The goal is the biaxial strain in the (001) plane at which TiAl3 (I4/mmm) has a Fermi velocity of 4.941 ×10⁵ m/s, to within 0.060 ×10⁵ m/s. Runs use PBEsol in FLEUR MaX-R8.1. Settings available for runs: -3, -1.5, 0, +1.5 and +3 %. Intermediate values are not covered.

At 0 %, the calculation gives 4.600 ×10⁵ m/s.

The value is too low. With a single point the direction is unclear, so we try -3 %, which gives 5.237 ×10⁵ m/s.

A straight line through the last two runs reaches the target at about -1.6 %. The nearest available setting is -1.5 %, which gives 4.918 ×10⁵ m/s.

This meets the target of 4.941 ×10⁵ m/s within tolerance, and the search ends after three runs in total.